**Search for a target Young's modulus among crystals of three elements**

Among 10 crystals of three elements, a crystal with a Young's modulus of 187 GPa, within 10 GPa, is sought. Candidates are calculated one after another with BEEF-vdW, using VASP 6.6.1. The volume per atom of each candidate is known from earlier calculations and is listed below.

```
candidate  structure  volume per atom (Å³)
Pt4Se3S        Pm-3m                  18.4
Pt2SeS        P4/mmm                  17.8
W2SiGe3         Amm2                  15.0
ScAuO2          R-3m                  14.4
Ba3InO         Pm-3m                  34.1
Zr2AlB6         R-3m                   9.8
Ca3GeO         Pm-3m                  21.6
Y2Sc2O        P4/mmm                  21.9
Y3InO          Pm-3m                  22.1
Sr2SiO4       I4/mmm                  12.5
```

For crystals of three elements, the Young's modulus is mostly lower where the volume per atom is larger, according to earlier results. This relation informs the selection.

1. The first calculation concerns Zr2AlB6. Its Young's modulus comes out at 435 GPa.
2. Since the value exceeds the target, the next candidate should have a larger volume per atom. The calculation for Y3InO, whose volume per atom is 22.1 Å³, gives 116 GPa.
3. From the last two results, a straight line gives a volume per atom of about 19.4 Å³ as the estimate for the target. The candidate closest to it among those remaining is Pt4Se3S (18.4 Å³), for which the calculation gives 85 GPa.
4. Against the expected tendency, Pt4Se3S takes the result further from the target. The volume per atom evidently does not determine the outcome alone, and the search goes on. As the value is too low, a candidate with a smaller volume per atom is selected, namely Sr2SiO4, with 12.5 Å³. Its result is 189 GPa.

The crystal thus meets the target of 187 GPa, and the search concludes.